Which of 15 crystals that contain gallium has a minimum direct gap of 1.1 eV, within 0.1 eV? We calculate the minimum direct gap for one candidate at a time, with HSE06 in the unnamed plane-wave code. The geometries are those relaxed with PBE, not with the method used for the values. The mean atomic mass of every candidate is already known. The table lists it.

```
candidate             mean atomic mass (u)
Zn4GaInO7 (P6_3/mmc)                 42.93
GaCuSe2 (I-42d)                      72.80
Sc3Ga2N5 (C2/m)                      34.43
YAl2GaN4 (I4/mmm)                    33.58
GaN (P6_3/mmc)                       41.87
Ba2TaGaO6 (P4/mmm)                   62.13
GaP (zinc blende)                    50.35
AlGaIn2O6 (P-6m2)                    42.23
Sc3GaN4 (I4/mmm)                     32.58
Al2Ga2As3P (R3m)                     56.14
GaAlSb2 (R3m)                        85.06
Al3GaO6 (R3)                         24.67
Ga2SbAs (P-4m2)                      84.03
AlGaIn2S6 (P-6m2)                    51.87
GaPb2SbO6 (P4/mmm)                   70.19
```

Earlier data on crystals that contain gallium show a trend. Those with a higher mean atomic mass mostly have a smaller minimum direct gap. We let this trend guide the search. We start with Al3GaO6. The result is 6.5 eV. We need a lower value, so we move to a higher mean atomic mass. GaAlSb2 has 85.06 u and gives 0.8 eV. Fit a straight line to the last two results. The target sits at a mean atomic mass of about 81.88 u. Ga2SbAs, with 84.03 u, is the best match left and yields 0.4 eV. Against expectation, Ga2SbAs takes us further from the target. Other factors besides the mean atomic mass matter. We keep searching. We need a higher value, so we move to a lower mean atomic mass. GaCuSe2 has 72.80 u and gives 1.1 eV. Target met: GaCuSe2 yields 1.1 eV. This takes four runs.